In this exercise, we search 12 crystals of space group Cm that contain sulfur for one with a Young's modulus of 73 GPa, to within 1 GPa. Each candidate is calculated separately with r2SCAN in the unnamed plane-wave code. For each candidate, the formation energy is known from earlier calculations, as shown in the table.

```
candidate,formation energy (eV/atom)
Hg4Se3S,-0.2404
Hg2SeS,-0.2336
Cd3HgTe2SeS,-0.5367
Sn4TeSe2S5,-0.4238
Cu2HgGeTeSeS2,-0.2805
GaCdCuS3,-0.7214
Hg4SeS3,-0.2284
ZnGaCuS3,-0.7985
CdAg2PbTeS3,-0.3042
Cu2HgSiTeSeS2,-0.3533
Cu2HgSnTeSeS2,-0.3063
CdCu2PbTeS3,-0.3740
```

For crystals of space group Cm that contain sulfur, a higher formation energy mostly goes with a lower Young's modulus, according to earlier results. This helps us decide which candidate to try.

For Sn4TeSe2S5, our first candidate, the calculation gives 62 GPa.

The value is too low, so we choose Cd3HgTe2SeS, which has a lower formation energy of -0.5367 eV/atom. The calculation gives 38 GPa.

The result for Cd3HgTe2SeS moved away from the target, against the rule of thumb. So the formation energy is not all that counts. We continue the search. We need a higher result, which points to a lower formation energy. ZnGaCuS3, with -0.7985 eV/atom, gives 97 GPa.

Fitting a straight line through the last two results, the target lies near a formation energy of -0.6920 eV/atom. So we try GaCdCuS3, with a formation energy of -0.7214 eV/atom, and obtain 73 GPa.

The result is within the tolerance, and this crystal is the one the search was after.